I search 15 crystals that contain tellurium for a density of states near the Fermi level of 0.415 states/eV per atom, allowing 0.010 states/eV per atom. One candidate at a time, I compute the density of states near the Fermi level with MS2 in GPAW 26.7.0. I took the crystal structures from earlier relaxations with rev-vdW-DF2. The table lists the mean atomic mass, which I already have for all candidates.

| candidate | mean atomic mass (u) |
|---|---|
| HfWTe2S2 (P-6m2) | 113.6 |
| GeSnTe2 (Pmc2_1) | 111.6 |
| ZrGe2PbTe5 (P3m1) | 120.2 |
| GePbTeC (P3m1) | 104.9 |
| InGe2BiTe5 (P3m1) | 123.0 |
| B2TeC (P3m1) | 40.3 |
| Ga2Ge2Te5 (P-3m1) | 102.5 |
| Pt2Bi2Te5 (P-3m1) | 160.7 |
| PtTe2 (CdI2 type) | 150.1 |
| Te3CS (Cm) | 85.4 |
| TaWTe2Se2 (P3m1) | 129.7 |
| TaWTe2Se2 (P-6m2) | 129.7 |
| ReWTe3Se (P3m1) | 138.6 |
| InGe2SbTe5 (P3m1) | 113.3 |
| Cr2TeSe (P4mm) | 77.6 |

Earlier results for crystals that contain tellurium show that those with a higher mean atomic mass mostly have a higher density of states near the Fermi level. I use this to choose the next candidate. I start with Te3CS, whose density of states near the Fermi level comes out as 0.235 states/eV per atom. The result is below the target. Next I try InGe2BiTe5, whose mean atomic mass is higher (123.0 u), and obtain 0.297 states/eV per atom. Too low. I move to a higher mean atomic mass and choose PtTe2 (150.1 u), which gives 0.417 states/eV per atom. The result is within the tolerance, so this is the crystal I wanted.